This search looks among 11 crystals that contain caesium for a density of 3.00 g/cm³, within 0.07 g/cm³, calculating one candidate at a time with revPBE+D3(BJ) in CP2K.

The mean atomic mass of each candidate is already known and is listed below.

| candidate | structure | mean atomic mass (u) |
|---|---|---|
| CsPbI2Br | P4/mmm | 134.8 |
| CsBC7 | Amm2 | 25.3 |
| CsAuBr3 | I4/mmm | 113.9 |
| Cs2LiInBr6 | P4/mmm | 86.7 |
| Cs2LiInI6 | P4/mmm | 114.9 |
| Cs4ZnAsP | R3m | 100.4 |
| CsPbBr3 | cubic perovskite | 116.0 |
| Cs2Li2Br3Cl | P4mm | 69.4 |
| Cs2InAgCl6 | Fm-3m | 70.1 |
| CsLiBrCl | P4/nmm | 63.8 |
| CsNaI2O8 | R-3m | 44.8 |

Among crystals that contain caesium, a higher mean atomic mass has mostly gone with a higher density in earlier results. The search uses this as a guide.

CsAuBr3 is the first candidate. Its density is 5.44 g/cm³. CsBC7 follows, as its mean atomic mass of 25.3 u is lower and the last result was too high. The result is 2.82 g/cm³. Too low. Next comes CsNaI2O8, whose mean atomic mass is higher at 44.8 u, and it gives 3.84 g/cm³. The search ends without a match. Based on the results so far and the rule guiding the search, the wanted crystal should have a mean atomic mass between 25.3 u and 44.8 u, but none of the untried candidates falls in that range. The closest result was that of CsBC7, at 2.82 g/cm³.